The aim was a band gap of 1.41 eV for ScGaInN3 (P3m1), with a tolerance of 0.01 eV, reached by varying the biaxial strain in the (0001) plane. All runs were done in ABINIT at the PW91 level. Structural relaxation had been done beforehand with PBEsol. Runs were available for 0, +0.75, +1.5 and +2.25 %, and only for these.

Starting at 0 %, the calculation returned 1.64 eV. The first run used a setting at one end of the range and gave a value that was too high. The search therefore moved to the only side left and tried +0.75 %, which gave 1.63 eV. Moving in the same direction, the next run was at +2.25 %, which gave 1.41 eV. This lay close enough to 1.41 eV, and the search was ended after three runs.